To determine the thickness of a film with (111) faces that gives Cu2O (Pn-3m) an ionisation energy of 4.831 eV (within 0.009 eV), I performed calculations with PBE in VASP 6.6.1. Calculations are available only at the following settings: 5, 7.5, 10 and 12.4 Å.

The run at 12.4 Å, with which I began, gives 4.764 eV. I began at one end of the range of settings, and the result there was too low. All remaining candidates lie on the opposite side, so the second run uses 7.5 Å. It gives 4.855 eV. Because 7.5 Å and 12.4 Å give results on opposite sides of the target, I next ran at 10 Å, which lies between them, and found 4.833 eV. That is close enough to 4.831 eV, and the search is complete.